Searching crystals of space group Cc for a target band gap

We seek, among 10 crystals of space group Cc, a crystal whose band gap equals 3.5 eV to within 0.1 eV, calculating the band gap of each candidate in turn with GPAW using PBEsol. The geometries entering these calculations stem from an earlier relaxation with r2SCAN.

Each candidate's mean atomic mass, known from the outset, is collected in the table that follows.

```
candidate     mean atomic mass (u)
AlGa2As3                     65.20
Nb2AsP                       72.93
Ca2MgSe3                     56.90
Ga2TeSeS                     75.62
MgCd2Se3                     81.01
Ga2Se3                       75.27
MgZn2S3                      41.87
Sc4Ga2Ge3O15                 32.38
TaNb3P4                      72.95
AlGa2P3                      43.23
```

Earlier results for crystals of space group Cc show that those with a higher mean atomic mass mostly have a smaller band gap, and this trend guided the choice of candidates. The first calculation, for TaNb3P4, returns 0.0 eV. As the result falls short of the target, the search turns to a crystal with a lower mean atomic mass, namely Sc4Ga2Ge3O15 (32.38 u), and obtains 3.6 eV. As this result meets the target within the tolerance, this crystal is the one being looked for, and the search was complete after two runs.